Which of 15 crystals of two elements has an effective electron mass of 0.748 mₑ, to within 0.070 mₑ? We calculate the effective electron mass with r2SCAN+rVV10 in VASP 6.6.1, one candidate at a time.

Earlier calculations give the following values of band gap for the candidates.

```
candidate            band gap (eV)
InSe (P6_3/mmc)               0.83
Rb2S (antifluorite)           2.28
HfO2 (Pbcn)                   5.32
B2S3 (P3_121)                 2.44
GeO2 (Pbcn)                   2.64
GeO (Cmce)                    2.07
PbS (Cmcm)                    1.34
HfO2 (P2_1/c)                 4.59
Ge3N4 (I-43d)                 2.27
CS2 (Pa-3)                    3.38
CO2 (rutile)                  7.09
SnS (Pnma)                    0.99
Ta2O5 (Cm)                    3.56
SiO2 (P6_422)                 6.18
Al4C3 (R-3m)                  1.67
```

For crystals of two elements, earlier results suggest that band gap and effective electron mass mostly rise together. A candidate with a larger band gap is therefore likely to have a larger effective electron mass, and we choose accordingly.

We begin with SnS, for which the calculation gives 0.238 mₑ.

Too low, then, and so the next candidate should have a larger band gap. We take Rb2S (2.28 eV) and find 0.351 mₑ.

A linear estimate from the last two results points to a band gap of about 6.81 eV. Of those left, CO2 is nearest at 7.09 eV. It gives 0.706 mₑ.

That is close enough to the target of 0.748 mₑ, so this crystal is our answer.